### A target band gap among crystals of three elements

This search goes through 9 crystals of three elements to find one with a band gap of 0.51 eV, within 0.10 eV. Candidates are calculated one by one with r2SCAN, using VASP 6.6.1.

Earlier calculations give the formation energy of each candidate, as listed below.

```
candidate         formation energy (eV/atom)
LuAlO3 (Cm)                            -3.39
AgSnBi (R-3m)                           0.08
LiTaO3 (P4/mbm)                        -2.87
Sc3GaSi (Pm-3m)                        -0.22
Sc2SnTe (I-42d)                        -0.53
SrSeS (Cmme)                           -1.49
ZnGa2Te4 (I-4)                         -0.47
LiGaC (P6_3/mmc)                        0.15
TiGa3N4 (Pm-3m)                        -0.52
```

Among crystals of three elements, a higher formation energy mostly goes with a smaller band gap, as earlier results show. We use this to choose among the candidates.

The first calculation is for LiTaO3 and gives 2.88 eV. Too high. Following the rule of thumb, we pick Sc3GaSi, with a higher formation energy of -0.22 eV/atom. The result is 0.00 eV. Linear estimate: a formation energy of about -0.69 eV/atom. Nearest candidate left: Sc2SnTe, with -0.53 eV/atom. Result: 0.56 eV. No further crystals need to be checked, because this result is within the tolerance. This crystal is the one that was looked for.